We search 11 crystals of three elements for one whose band gap equals 3.626 eV within 0.200 eV. Each candidate in turn gets a calculation with mBJ in VASP 6.6.1. The crystal structures come from an earlier relaxation with r2SCAN. For every candidate, we already know the mean atomic mass, listed here:

| candidate | mean atomic mass (u) |
|---|---|
| LiScO2 (I4_1/amd) | 21 |
| ZrGe3O8 (C2/m) | 36 |
| ScGa5N6 (R3) | 40 |
| ReTeS (F-43m) | 115 |
| TiIrSb (half-Heusler) | 121 |
| GaAlAs2 (I-42d) | 62 |
| PdPtTe4 (P2_1/c) | 135 |
| Sc2Ti2O7 (Fd-3m) | 27 |
| Sc3AlN4 (Pmmm) | 27 |
| MgCd2O3 (Cm) | 50 |
| YTaO4 (C2/c) | 56 |

Earlier results for crystals of three elements show that those with a higher mean atomic mass mostly have a smaller band gap, and this guides the choice of the next candidate.

For ScGa5N6, the first candidate, the calculated band gap is 3.394 eV. Since the value is too low, we choose Sc2Ti2O7, with a lower mean atomic mass of 27 u. The calculation gives 3.505 eV. This crystal is therefore the one the search looks for.